The task is to determine the biaxial strain in the (111) plane that brings the Fermi velocity of LaTe (rock salt) to 6.436 ×10⁵ m/s within 0.020 ×10⁵ m/s. All runs use PBEsol in the unnamed plane-wave code. Only the settings -4.5, -3, -1.5 and 0 % can be run.

At -4.5 %, the first result is 6.855 ×10⁵ m/s.

The extreme setting used first gave a value above the target, so the search continues on one side only, with -1.5 %. The result is 6.448 ×10⁵ m/s. This satisfies the tolerance, so no further runs are needed. Total: two runs.